Calculations with LDA in VASP are used to determine the thickness of a film with (11-20) faces at which the mean nearest-neighbour distance of NiPt (R-3m) comes to 2.467 Å, within a tolerance of 0.002 Å. In answering it, we can draw only on calculations at 5.3, 6.7, 8 and 9.3 Å, the settings at which runs are possible.

A first calculation at 8 Å returns 2.497 Å. The result is too high, but a single run leaves the direction open. A second calculation at 9.3 Å gives 2.506 Å.

Turning back to the other side follows from the last step having gone the wrong way. At 6.7 Å the result is 2.483 Å. The direction was correct but the step not large enough, so we continue to 5.3 Å, which gives 2.468 Å. The result is close enough to the target value of 2.467 Å to fall within the tolerance, and the search is complete after four runs.